**Finding a target volume per atom among crystals that contain cadmium**

To find a crystal with a volume per atom of 27.60 Å³, within 0.80 Å³, candidates from a set of 14 crystals that contain cadmium are calculated one by one. The calculations use SevenNet-0 in SevenNet 0.13.0.

The search uses the mean atomic mass of each candidate, already known and given in this table.

```
candidate             mean atomic mass (u)
Mg4CdS5 (R3m)                         37.0
CdSnO3 (Cm)                           55.8
Mg3Zn2CdSe3S3 (P31m)                  54.1
Ba3CdO4 (Amm2)                        73.5
MgZn5Cd2Te8 (P3m1)                    99.8
Al3InCd2O8 (Cm)                       39.2
Cd2Pb8Te5S5 (Cm)                     134.0
CaLi4CdSn2 (R-3m)                     52.2
HfCd2SnO6 (I4/m)                      61.8
Mg3Cd5O8 (Pm)                         47.7
Mn6GaCdC2 (P4/mmm)                    53.6
ZnCd3HgTe4Se (C222)                  119.3
MgCd2O3 (Imm2)                        49.5
Cd2SeS (Pmn2_1)                       84.0
```

For crystals that contain cadmium, the mean atomic mass and the volume per atom have mostly risen together in earlier results. Those with a higher mean atomic mass tend to have a larger volume per atom, and this guides the choice.

First, CdSnO3 is calculated. Its volume per atom is 13.05 Å³.

To bring the result up, the search picks a crystal with a higher mean atomic mass: ZnCd3HgTe4Se (119.3 u). It gives 33.72 Å³.

A linear estimate from the last two results places the target near a mean atomic mass of 100.5 u. The closest remaining candidate is MgZn5Cd2Te8, at 99.8 u. It gives 31.78 Å³.

The last result is too high, so a crystal with a lower mean atomic mass is next: Cd2SeS, whose mean atomic mass is 84.0 u. It gives 28.03 Å³.

It matches the target of 27.60 Å³, so the search ends here.